# ZrGePb2N4 (Cm): setting the minimum direct gap through the choice of pressure

The aim was a minimum direct gap of 2.167 eV for ZrGePb2N4 (Cm), to within 0.020 eV, by adjusting the pressure. The calculations used PBEsol in Quantum ESPRESSO 7.5. Calculations can only be run at the following settings: 0, 5, 10, 15 and 20 GPa.

At 0 GPa, the calculation gives 2.276 eV.

With the first run at the end of the available range giving a value that is too high, all remaining settings lie on one side of it. Of these, 5 GPa is tried next and gives 2.155 eV.

This meets the target within the tolerance. The search is complete after two runs.